**Biaxial strain in the (11-20) plane as a handle on the minimum direct gap of AlGaO3 (R3m)**

So, for AlGaO3 (R3m), we're looking for the biaxial strain in the (11-20) plane where the minimum direct gap comes out at 4.75 eV, within 0.01 eV. Each run is a TASK calculation in GPAW. Just so it's clear where the structures come from, they had been relaxed with PBEsol beforehand, not with the method used for these values. Before guessing, remember that the setting can only be -1.6, -0.8, 0, +0.8 and +1.6 %, because those are the runs we are able to do.

Starting with 0 %, the result is 4.71 eV.

That's too low, and from one run we can't tell which way to move, so the next run is at +0.8 %. It gives 4.67 eV.

A linear estimate from the last two runs points to about -0.80 %. Taking the nearest available setting, -0.8 %, we get 4.75 eV.

That is within the tolerance, so we stop.

To keep track, the table below lists every run in the order we made them.

| strain (%) | minimum direct gap (eV) |
|---|---|
| 0 | 4.71 |
| 0.8 | 4.67 |
| -0.8 | 4.75 |